We're searching for the biaxial strain in the (0001) plane that gives AlN (wurtzite) a volume per atom of 10.47 Å³, plus or minus 0.02 Å³, by running PBEsol in Quantum ESPRESSO at several settings. We can only run the calculation at a fixed set of settings, namely -2.25, -1.5, -0.75 and 0 %.

We start at -1.5 % and get 10.26 Å³. The current value is too low. It is known that stretching a crystal usually gives it more volume. Following that, the next setting is -0.75 %, with a result of 10.37 Å³. Using a straight line through the two latest runs, we'd expect the target at about -0.07 %. We run the nearest setting, 0 %, and get 10.48 Å³. This is close enough to the target of 10.47 Å³, and we can stop.